This search runs through 11 crystals of space group P4_2/mnm one at a time, calculating the band gap with HSE06 in VASP 6.6.1, until one gives 2.9 eV within 0.2 eV. Before these calculations, all structures had been relaxed with r2SCAN.

For each candidate, the mean atomic mass is known in advance. The table lists it.

| candidate | mean atomic mass (u) |
|---|---|
| Ge | 72.6 |
| GaSb | 95.7 |
| ZnSe | 72.2 |
| SiC | 20.0 |
| CoF2 | 32.3 |
| Ta2CuO6 | 57.9 |
| Tl3Fe | 167.2 |
| PbO2 | 79.7 |
| NiF2 | 32.2 |
| GaN | 41.9 |
| MgS | 28.2 |

The choice of the next candidate follows a trend from earlier results for crystals of space group P4_2/mnm: where the mean atomic mass is higher, the band gap is mostly smaller. First, GaSb is calculated. Result: 0.7 eV. Below target, so the next candidate is Ta2CuO6, with a lower mean atomic mass of 57.9 u. It gives 2.9 eV. With this result inside the tolerance, the crystal is identified and the search is complete after two runs.